To find which of 14 crystals that contain antimony reaches a longitudinal speed of sound of 5.7 km/s within 0.1 km/s, the candidates are calculated one after another with UPET 0.3.1 at the PET-OMat-S level.

For all candidates the mean atomic mass is available in advance, as the following table shows.

```
candidate              mean atomic mass (u)
CrFeSb2 (P-3m1)                        87.8
TbNiSb (half-Heusler)                 113.1
CaAuSb (P6_3mc)                       119.6
MgCuSb (half-Heusler)                  69.9
AlGa3SbAsP2 (Pm)                       61.8
Al5Sb3As2 (I-4m2)                      65.0
HfFe2MoSb2 (R3m)                      104.9
NaCo4Sb12 (Im-3)                      101.2
Al2GaSbP2 (Imm2)                       51.2
InBSbP (R3m)                           69.6
GaInB6Sb8 (Amm2)                       76.5
InBSbN (P3m1)                          65.3
Ca3Ag3Sb2P (P-6)                       79.8
Al2Ga3Sb3AsP (Cm)                      73.4
```

Since earlier results for crystals that contain antimony show that those with a higher mean atomic mass mostly have a lower longitudinal speed of sound, the mean atomic mass of each candidate offered a guide to where its longitudinal speed of sound would lie.

The first calculation, for GaInB6Sb8, returns 4.8 km/s. The value lies below the target, which points to a candidate whose mean atomic mass is lower. For AlGa3SbAsP2, with 61.8 u, the result is 5.1 km/s. As the result falls short of the target, the search turns to a crystal with a lower mean atomic mass, namely Al2GaSbP2 (51.2 u), and obtains 5.7 km/s. After three runs, Al2GaSbP2 is found to meet the target, with 5.7 km/s.